Calculations with revTPSS in VASP serve to locate the pressure at which Al (fcc) reaches a change in volume per atom of -7.6 %, within 0.4 %. The available settings were limited to 4, 8, 12 and 16 GPa.

The first run, at 4 GPa, gives -4.1 %.

Starting at the edge of the range produced a result that was too high. The search therefore continues on the one remaining side with 8 GPa, for which the calculation gives -7.4 %. Here the target of -7.6 % is met within the tolerance, after two runs in total.